The runs below search for the share of Ga replaced by In that gives AlGa3O6 (R3) an electronic permittivity of 4.50, allowing 0.03 either way. They were done with PBE in VASP. The data set contains runs for 0, 33.3, 66.7 and 100 %, and for no other settings.

The search starts at 0 %, where the result is 4.13. The search started at one end of the available settings. That first value is too low, so the remaining candidates all lie on one side, and 33.3 % comes next. Its result is 4.32. The last two runs define a straight line that meets the target at about 65 %. The nearest setting available is 66.7 %, where the calculation gives 4.50. This is within the tolerance, and the search ends after three runs.